### A search through crystals that contain oxygen for a given minimum direct gap

The task is to find a crystal among 10 crystals that contain oxygen whose minimum direct gap is 2.11 eV. A deviation of 0.08 eV is allowed. We calculate one candidate after another with r2SCAN in the unnamed plane-wave code. The crystal structures were relaxed beforehand with PBE+D3(BJ). The following table gives the known mean atomic mass of every candidate.

| candidate | structure | mean atomic mass (u) |
|---|---|---|
| AgBiO2 | P4mm | 87 |
| ZnSnO2 | P4mm | 54 |
| V2O5 | P2_1/m | 26 |
| ZnSnO2 | P4/nmm | 54 |
| LiLaSO | P4/nmm | 48 |
| CdSnO2 | P4/nmm | 66 |
| CdSnO2 | P4mm | 66 |
| LiBiSO | P4/nmm | 66 |
| ZrHfSi2O8 | C2/m | 38 |
| LiBiO2 | P4mm | 62 |

For crystals that contain oxygen, earlier results link two properties. A higher mean atomic mass mostly comes with a smaller minimum direct gap. We pick candidates with this in mind.

We start with CdSnO2 (P4mm). The result is 1.32 eV. The last result is too low. We therefore try LiLaSO, whose mean atomic mass of 48 u is lower. This gives 3.67 eV. A straight line through the last two results puts the target at a mean atomic mass of about 60 u. Of the remaining candidates, LiBiO2 comes nearest, with 62 u. It gives 1.97 eV. This is too low. So we pick a crystal with a lower mean atomic mass: ZnSnO2 (P4mm), with 54 u. It gives 2.08 eV. This is the crystal we were looking for. The search stops here.